Which value of the biaxial strain in the (0001) plane brings Sc3InO6 (R3) to the wanted volume per atom

The question was what biaxial strain in the (0001) plane brings the volume per atom of Sc3InO6 (R3) to 11.811 Å³, give or take 0.020 Å³. I searched for the answer with PET-OMAD-S+D3(BJ) in UPET 0.3.1. Runs are possible only at -2, -1, 0, +1 and +2 %.

At 0 %, the first result was 11.623 Å³. The last result was too low, and since stretching a crystal usually gives it more volume, +2 % was the sensible next setting. That run gave 11.865 Å³. With 0 % and +2 % on either side of the target, the next run was at +1 %. It gave 11.746 Å³. I could not find a setting within the tolerance. The target, 11.811 Å³, lies between what I got for +1 % and for +2 %, which are next to each other in the list. +2 % is closer, with 11.865 Å³, and linear interpolation suggests the target would be reached near +1.5 %.